Which of these 11 crystals that contain phosphorus has a band gap of 1.46 eV, within 0.07 eV? Each candidate is calculated in turn, with rSCAN in GPAW. The geometries come from an earlier relaxation with PBEsol.

The mean atomic mass of each candidate is already known:

| candidate | mean atomic mass (u) |
|---|---|
| Al4GaP5 (Cm) | 33.25 |
| GaAlP2 (P3m1) | 39.66 |
| NbAsP (Cm) | 66.27 |
| Ga3InAs3P (Pm) | 72.47 |
| KSnP (P6_3mc) | 62.93 |
| SrFe2P2 (I4/mmm) | 52.25 |
| AlGa2AsP2 (P3m1) | 50.55 |
| AlGaTlP3 (Imm2) | 65.67 |
| AlInAsP (Pmm2) | 61.92 |
| Al6AsP5 (P3m1) | 32.64 |
| GaAlP2 (Pmn2_1) | 39.66 |

For crystals that contain phosphorus, a higher mean atomic mass mostly goes with a smaller band gap. We use this to pick the next candidate.

The search begins with KSnP, whose band gap is 1.22 eV. The last result is too low. So a crystal with a lower mean atomic mass is next: AlInAsP, with 61.92 u. It gives 1.48 eV. That is close enough to 1.46 eV. This crystal is the answer.